Which of these 11 crystals of space group P3m1 that contain carbon has a density of 7.5 g/cm³, within 0.3 g/cm³? Each candidate is calculated in turn, with PET-OMAD-S in UPET 0.3.1. The mean atomic mass is known for all of them. It is listed below.

```json
[
  {"candidate": "Hf2NbC2N", "mean atomic mass (u)": 81.32},
  {"candidate": "CsRbPdC2", "mean atomic mass (u)": 69.76},
  {"candidate": "ZrVWC3", "mean atomic mass (u)": 60.34},
  {"candidate": "Nb3VC2", "mean atomic mass (u)": 58.95},
  {"candidate": "Hf5TaCN5", "mean atomic mass (u)": 96.29},
  {"candidate": "Nb6WAs5C2", "mean atomic mass (u)": 81.42},
  {"candidate": "Si3C", "mean atomic mass (u)": 24.07},
  {"candidate": "Nb5MoB3C3", "mean atomic mass (u)": 52.41},
  {"candidate": "ZrSi2SnC2", "mean atomic mass (u)": 48.35},
  {"candidate": "Si3PbC4", "mean atomic mass (u)": 42.44},
  {"candidate": "TiGeSnC", "mean atomic mass (u)": 62.80}
]
```

For crystals of space group P3m1 that contain carbon, a higher mean atomic mass mostly goes with a higher density. We use this to pick the next candidate.

Si3C is calculated first. It gives 2.8 g/cm³. Too low. Next comes a crystal with a higher mean atomic mass, Nb5MoB3C3 (52.41 u). Result: 7.7 g/cm³. The result is within the tolerance. The search ends with this crystal.